**Finding the right density of states near the Fermi level among films that contain silicon**

We search 11 films that contain silicon for a density of states near the Fermi level of 0.76 states/eV per atom, within 0.02 states/eV per atom, calculating one candidate after another with PBE as implemented in VASP.

Each candidate's mean nearest-neighbour distance has been calculated before, and the values are gathered here.

| candidate | crystal structure | film | mean nearest-neighbour distance (Å) |
|---|---|---|---|
| InNi4HgSi2(110) | – | 8 Å, In at the surface | 2.440 |
| RhSi(010) | P2_1/c | 6.9 Å | 2.383 |
| CoSi(110) | CsCl type | 11.8 Å | 2.353 |
| TaAlSiC(11-20) | R3m | 7.6 Å | 2.141 |
| TaSiC2(11-20) | P6_3mc | 4.8 Å | 1.884 |
| PtSi(001) | Pnma | 6.0 Å | 2.425 |
| TaReSi4(100) | C2/m | 4.0 Å | 2.567 |
| VW3Si8(010) | Immm | 7.9 Å | 2.532 |
| LaPd2Si2(100) | I4/mmm | 4.3 Å | 2.528 |
| NiPdSi(110) | half-Heusler | 9.8 Å | 2.362 |
| ZrPtSi2(100) | Pmn2_1 | 12.3 Å | 2.555 |

Among films that contain silicon, earlier results indicate that the mean nearest-neighbour distance and the density of states near the Fermi level tend to rise together. This is used to guide the choice. The first candidate is TaReSi4(100), with a density of states near the Fermi level of 0.98 states/eV per atom. With the result above the target, we try RhSi(010), whose mean nearest-neighbour distance of 2.383 Å is smaller. Its result is 0.32 states/eV per atom. From a linear estimate based on the last two results, the target lies at a mean nearest-neighbour distance of about 2.506 Å. Among those left, LaPd2Si2(100) is nearest (2.528 Å) and gives 0.77 states/eV per atom. That settles it: this is the crystal the search set out to find.